## Finding the pressure that gives Ti2TaNbN4 (P2/m) a target density

Calculations with vdW-DF-cx in SIESTA are used to find the pressure at which Ti2TaNbN4 (P2/m) has a density of 9.01 g/cm³, within 0.02 g/cm³. The set of permitted settings is limited to 0, 4, 8 and 12 GPa.

The search starts at 0 GPa, where the result is 8.79 g/cm³. 8 GPa is chosen next because the value is too low and pressure raises the density. The calculation returns 9.01 g/cm³. With 9.01 g/cm³ at 8 GPa, the target of 9.01 g/cm³ is met after two runs.